# Reaching a target formation energy in GaIn5Te3Se3 (single layer) by adjusting the share of In replaced by Al

We seek the share of In replaced by Al at which GaIn5Te3Se3 (single layer) has a formation energy of -0.43 eV/atom, to within 0.01 eV/atom. The answer comes from PET-OMat-S calculations run in UPET. The accessible settings are limited to 0, 20, 60, 80 and 100 %.

The first setting tried is 20 %. It gives -0.46 eV/atom. This value is too low. One run does not show which way to move, so a second run is made at 0 %. It gives -0.43 eV/atom. The target of -0.43 eV/atom is thus met within the tolerance. The search ends after two runs.